We search 9 sheets that contain sulfur for an electron affinity of 4.4 eV, within 0.1 eV, calculating one candidate at a time with PBE+D3(BJ) in VASP 6.6.1. Earlier calculations give the band gap of each candidate:

```json
[
  {"candidate": "GeS2", "form": "3 layers", "band gap (eV)": 1.23},
  {"candidate": "HfSeS", "form": "turned 180°, S over S", "band gap (eV)": 0.65},
  {"candidate": "Hf2TiS6", "form": "single layer", "band gap (eV)": 0.57},
  {"candidate": "WS2", "form": "3 layers", "band gap (eV)": 1.15},
  {"candidate": "Hf4Se5S3", "form": "2 layers", "band gap (eV)": 0.54},
  {"candidate": "In2S3", "form": "turned 180°, S over S", "band gap (eV)": 0.96},
  {"candidate": "ZrSnS4", "form": "single layer", "band gap (eV)": 0.29},
  {"candidate": "ZnPS3", "form": "single layer", "band gap (eV)": 2.28},
  {"candidate": "Au2WS4", "form": "2 layers", "band gap (eV)": 0.89}
]
```

Earlier results on sheets that contain sulfur point to a trend: where the band gap is larger, the electron affinity is mostly smaller. This trend guides the choice.

First we calculate Hf2TiS6, which gives an electron affinity of 5.6 eV. The value is too high. Next comes GeS2, whose band gap of 1.23 eV is larger, and it gives 4.4 eV. After two runs, GeS2 reaches 4.4 eV and meets the target.